Which of 13 crystals of three elements has a mean nearest-neighbour distance of 3.01 Å, within 0.04 Å? The mean nearest-neighbour distance is calculated with r2SCAN in VASP, one candidate at a time. The following table gives the known mean atomic mass for each candidate.

| candidate | structure | mean atomic mass (u) |
|---|---|---|
| ZrAlCu | Imma | 60.6 |
| Al3AsS3 | R3m | 36.0 |
| Al2PN | Cm | 24.7 |
| Mg2AgSb | Heusler | 69.6 |
| Ba3SbN | P6_3/mmc | 109.6 |
| Ge3Sn4C | P-43m | 88.1 |
| CoNi4Si10 | I4/m | 38.3 |
| Y2Te2O | P-6m2 | 89.8 |
| Ca3SiS | Imma | 36.1 |
| NbO2F | P4/mmm | 36.0 |
| Zn6Te5Se | Cmmm | 92.4 |
| HfSiO4 | P6_3mc | 45.1 |
| TiVSi4 | Amm2 | 35.2 |

Earlier results for crystals of three elements show that those with a higher mean atomic mass mostly have a larger mean nearest-neighbour distance. This guides the choice.

For the first candidate, Al3AsS3, the calculation gives 2.44 Å. This is too low, so the next candidate should have a higher mean atomic mass: Mg2AgSb, with 69.6 u. It gives 3.02 Å. No further crystals need to be checked, since this one is within the tolerance of the target.